Among 11 crystals of four elements, we look for a minimum direct gap of 2.63 eV, to within 0.20 eV, running HSE06 in VASP for one candidate after another. Prior to these calculations, PBEsol was used to relax the structures. Already known for every candidate is its mean atomic mass, given here.

| candidate | mean atomic mass (u) |
|---|---|
| Y3Sc2InN6 (P3m1) | 46.3 |
| ScAl2B3N6 (P31m) | 17.9 |
| Bi2Sb2Te3S3 (Cm) | 114.0 |
| MgHgAsBr (R3m) | 94.9 |
| Sr3BPO3 (P6_3/mmc) | 44.1 |
| ZrPbSeO2 (P4/mmm) | 81.9 |
| ScCuW2O8 (P2) | 50.3 |
| Cs2SnI5Br (I4mm) | 122.1 |
| TaNbIn2O8 (P2) | 52.6 |
| InGaZnO4 (R3m) | 44.8 |
| RbHfCu3Se4 (P-43m) | 85.6 |

Among crystals of four elements, earlier results show that a higher mean atomic mass mostly goes with a smaller minimum direct gap, and the choice follows this. First up: MgHgAsBr, with a minimum direct gap of 0.64 eV. That is too low, so a crystal with a lower mean atomic mass is next: TaNbIn2O8, whose mean atomic mass is 52.6 u. It gives 5.15 eV. Drawing a straight line through the last two points suggests a mean atomic mass of roughly 76.2 u, so ZrPbSeO2 (81.9 u) is next. It gives 1.63 eV. Between 52.6 u and 81.9 u is where the mean atomic mass of the wanted crystal should lie, judging by the results so far and the rule used for the search. No untried candidate lies in that range, so the search ends without a result. The closest value, 1.63 eV, belongs to ZrPbSeO2.